Screening sheets that contain molybdenum for a target density of states near the Fermi level

This search looks among 10 sheets that contain molybdenum for a density of states near the Fermi level of 0.455 states/eV per atom within 0.009 states/eV per atom. Candidates are taken one by one, and each is calculated with PBE+D3(BJ) in GPAW.

For each candidate, the mean nearest-neighbour distance is available from earlier calculations:

```
candidate           form  mean nearest-neighbour distance (Å)
ReMoS4      single layer                                 2.39
ReMoTe2S2       2 layers                                 2.49
TaMoSe4         2 layers                                 2.55
MoSnS4      single layer                                 2.45
WMo3Te7Se   single layer                                 2.70
CrMoGe2Te6      2 layers                                 2.60
Nb2WMoS8    single layer                                 2.42
YMoSe3      single layer                                 2.54
W2Mo2Te7S       2 layers                                 2.66
WMoTe4          2 layers                                 2.73
```

We can use a trend from earlier results for sheets that contain molybdenum: those with a larger mean nearest-neighbour distance mostly show a lower density of states near the Fermi level.

We start with WMo3Te7Se, which gives 0.286 states/eV per atom.

The result is too low. Going to a smaller mean nearest-neighbour distance leads us to YMoSe3 (mean nearest-neighbour distance 2.54 Å), with a result of 0.458 states/eV per atom.

That is within the tolerance, so the search ends with this crystal.